We want to find the number of layers at which the band gap of GaSe (P-6m2) reaches 1.24 eV, within 0.05 eV. To answer this, we run calculations with PBE+D3(BJ) in VASP. Our runs are limited to the settings 1, 2, 3 and 4 layers.

We begin with a run at 4 layers, which gives 1.11 eV. I start at one end of the range, and the result falls short. This leaves settings on one side only. With 2 layers, the value becomes 1.49 eV.

The target lies between the results at 2 layers and 4 layers, so we run next at 3 layers, between the two. This gives 1.24 eV. This meets the target of 1.24 eV within the tolerance, and the search finishes after three runs.

The following table summarises each run of this search in the order it takes place.

| layers | band gap (eV) |
|---|---|
| 4 | 1.11 |
| 2 | 1.49 |
| 3 | 1.24 |